## Screening crystals of three elements for a target band gap

The task is to identify, among 9 crystals of three elements, a crystal whose band gap equals 4.225 eV within 0.100 eV. Calculations are performed with LDA in SIESTA 5.4.2 for one candidate at a time. All calculations start from crystal structures that had been relaxed beforehand with r2SCAN. For every candidate the mean atomic mass is known in advance, and it is given in the table below.

```
candidate	structure	mean atomic mass (u)
AlBN2	Pmn2_1	16
HfTa3C4	C2/m	96
K2PtC2	P-3m1	59
PbZrO3	P4mm	69
TiSiO4	P-3m1	23
CuAu2Sn3	Cm	136
Nb5MoN6	P-6m2	54
Mg3ZnS4	C2/m	33
Ta5NbN3	Cm	116
```

Earlier results for crystals of three elements show that those with a higher mean atomic mass mostly have a smaller band gap, and this guides the choice of the next candidate. We begin with Nb5MoN6, and the calculation gives 0.000 eV. The result is below the target, so we continue with AlBN2, a candidate with a lower mean atomic mass (16 u), and obtain 4.243 eV. Since the value falls inside the tolerance, the search ends here with this crystal as the one sought.